We look for the pressure at which Sb2Te3 (R-3m) has a minimum optical phonon frequency of 56.78 cm⁻¹, within 0.80 cm⁻¹, and run PBE+D3(BJ) calculations in VASP 6.6.1 to find it. For this question, the data set offers runs at 0, 2, 4, 6 and 8 GPa and nowhere else.

The search begins at 0 GPa, which gives 52.01 cm⁻¹. The search opens at the extreme setting, and the result falls short of the target. Settings on one side are all that is left, and the next run, at 2 GPa, yields 57.19 cm⁻¹. The target, 56.78 cm⁻¹, is reached within the tolerance, and the search stops.